The search covers 11 films that contain gallium. The goal is an electron affinity of 3.628 eV within 0.040 eV, calculated for each candidate in turn with r2SCAN in the unnamed code. The structures come from an earlier relaxation with PBEsol, not with the method used here. The table below lists the band gap of each candidate, taken from earlier calculations.

```
candidate        crystal structure                     film  band gap (eV)
AlGaIn2As4(010)                 Cm                   10.4 Å           1.11
Ga5InP6(010)                    Cm                    5.8 Å           0.58
GaIn3N4(11-20)                 R3m                    8.6 Å           0.69
GaInO3(100)                      –  13 Å, In at the surface           2.47
Ga3AlN4(010)                    Cm                    6.3 Å           2.48
AlGa2InO6(100)                   –  13 Å, Al at the surface           2.65
GaIn2As3(11-20)               P3m1                    6.3 Å           0.60
ScGaO3(11-20)                  R3c                    5.2 Å           3.50
GaAlAs2(11-20)                 R3m                   10.0 Å           1.04
GaInSbAs(11-20)               P3m1                   10.7 Å           1.14
GaCuSe2(110)                 I-42d                    9.8 Å           1.36
```

Earlier results for films that contain gallium show that a larger band gap mostly goes with a smaller electron affinity. We use this to choose the next candidate. You start with GaIn2As3(11-20), which gives 4.553 eV. Too high, so you choose Ga3AlN4(010), whose band gap is larger at 2.48 eV. The calculation gives 3.630 eV. The value is close enough to 3.628 eV, so this crystal is the answer.